Suppose we need the change in volume per atom of RbPbI2Br (P4/mmm) to be −12.528 %, within 0.500 %. We find the pressure that achieves this by calculating with PBEsol in GPAW at one setting after another. Only a fixed set of settings is available for the runs, namely 1, 2, 3 and 4 GPa.

The first run, at 3 GPa, gives −11.442 %.

The result lies above the target, but from a single run the right direction is unknown. A run at 4 GPa gives −14.025 %. We were not able to reach the target within the tolerance. It lies between the results for 3 GPa and 4 GPa, two neighbouring settings, and no setting exists between them. The best we can report is 3 GPa, with −11.442 %. A linear estimate places the target of −12.528 % at about 3.4 GPa.